We want to find the biaxial strain in the (11-20) plane at which NbN (NiAs type) has a mean nearest-neighbour distance of 2.211 Å, give or take 0.001 Å. To get there, we run PBEsol in CP2K 2026.2. The runs are limited to -0.5, 0, +0.5 and +1 %, with nothing in between.

The first run, at 0 %, gives 2.203 Å.

So far the result is too low. The physics helps here: stretching a crystal usually moves its atoms apart. Following that, we pick +0.5 %, which comes out at 2.207 Å.

A linear estimate based on the last two runs says about +1.00 %. The nearest setting we have is +1 %, giving 2.211 Å.

That's within the tolerance of the target, so we can stop here.